For GeSnSb4Te8 (single layer), we want the strain along a shortest lattice vector under uniaxial stress that gives an electron affinity of 4.391 eV within 0.009 eV. Calculations with rev-vdW-DF2 in CP2K settle this. Structure relaxation had been done separately, with PBE. The set of possible settings is limited to -1, 0, +1 and +2 %.

The search begins with a run at 0 %, which gives 4.253 eV. We are below the target and cannot yet tell which way to move, so we run at -1 %. The result is 4.204 eV. From the last two runs, a linear estimate places the target at about +2.8 %. At +2 %, the nearest available setting, we obtain 4.387 eV. That is close enough to the target of 4.391 eV, and the search stops.

For reference, here are all the runs in the order they were carried out.

| strain (%) | electron affinity (eV) |
|---|---|
| 0 | 4.253 |
| -1 | 4.204 |
| 2 | 4.387 |